Screening crystals that contain aluminium by mean nearest-neighbour distance

This search goes through 14 crystals that contain aluminium for a mean nearest-neighbour distance of 2.17 Å, within 0.04 Å. vdW-DF-cx calculations in SIESTA 5.4.2 treat one candidate at a time.

The table lists the known mean atomic mass for each candidate.

\begin{tabular}{lr}
\hline
candidate & mean atomic mass (u) \\
\hline
Al2PN (R3m) & 25 \\
Al3B5N8 (Pmm2) & 15 \\
Al2TeSe (P-3m1) & 65 \\
Al5As4P (R3m) & 47 \\
AlGaB2N4 (Amm2) & 22 \\
Lu2NbAlO7 (Cm) & 53 \\
Al2RhRu (P4/mmm) & 64 \\
GaAlSb2 (Cm) & 85 \\
HfAl2Ru (F-43m) & 83 \\
Sc2AlSb3 (P-6m2) & 80 \\
CaAl2S4 (spinel) & 32 \\
KAlNCl (R3m) & 29 \\
AlIn2N3 (P-3m1) & 50 \\
AlAuBrN (R3m) & 79 \\
\hline
\end{tabular}

Earlier results for crystals that contain aluminium suggest that a higher mean atomic mass usually comes with a larger mean nearest-neighbour distance. The search uses this.

1. AlGaB2N4 comes first. Its mean nearest-neighbour distance is 1.70 Å.
2. The result falls short of the target, so a crystal with a higher mean atomic mass follows. AlIn2N3, with 50 u, gives 2.22 Å.
3. By a straight line through the two latest results, the target lies near a mean atomic mass of 47 u. Al5As4P, at 47 u, is nearest and gives 2.45 Å.
4. The result of Al5As4P is further from the target, not closer. So more than the mean atomic mass is at work. The search goes on. Since the value is too high, KAlNCl is tried next for its lower mean atomic mass of 29 u. It gives 2.18 Å.

The result lies within the tolerance, so this is the crystal being sought.